**Reaching a target density in Ir3Te5Se (Cm) by varying the biaxial strain in the (010) plane**

Which biaxial strain in the (010) plane gives Ir3Te5Se (Cm) a density of 9.91 g/cm³, within 0.02 g/cm³? We find out by calculation with PET-MAD-S 1.6 in UPET 0.3.1. Only the settings -1.6, -0.8, 0, +0.8 and +1.6 % are open to us.

We begin at 0 %. The result is 10.13 g/cm³. So far the value is too high. We know that stretching a crystal usually lowers its density. The search therefore moves to +0.8 %. The result is 10.02 g/cm³. By a linear estimate, the target lies at about +1.60 %. The nearest setting available is +1.6 %, which yields 9.92 g/cm³. This meets the target within the tolerance. The search took three runs.

For reference, the next table gathers all of these runs in the order in which they were done.

\begin{tabular}{lr}
\hline
strain (\%) & density (g/cm³) \\
\hline
0 & 10.13 \\
0.8 & 10.02 \\
1.6 & 9.92 \\
\hline
\end{tabular}